Picking out one of the crystals of two elements by its band gap

Target: a band gap of 5.28 eV, within 0.20 eV, among 14 crystals of two elements. Each candidate is calculated separately with PBE+D3(BJ) in VASP. The table lists the mean nearest-neighbour distance of each candidate, known from previous calculations.

```
candidate    structure  mean nearest-neighbour distance (Å)
WS3             P4/ncc                                2.198
InAg            P4/mmm                                3.035
NaGa4           I4/mmm                                2.676
InS          rock salt                                2.807
ZnSe          wurtzite                                2.451
WSe2            Pmn2_1                                2.548
SiC        zinc blende                                1.883
BiS2              C2/m                                2.465
SiO2            rutile                                1.770
ZrSe3           P2_1/m                                2.561
BaS2              Cmmm                                2.491
Sb2O3           P2_1/c                                2.004
LiBr         rock salt                                2.690
Mg3As2           Pn-3m                                2.651
```

Earlier results for crystals of two elements show that those with a larger mean nearest-neighbour distance mostly have a smaller band gap. That guides which candidate to try. First candidate: ZnSe. Its band gap comes out at 1.34 eV. That's too low, so next is a crystal with a smaller mean nearest-neighbour distance: SiO2, at 1.770 Å. It gives 5.28 eV. Done. SiO2 comes out at 5.28 eV, within range of 5.28 eV. That took two runs.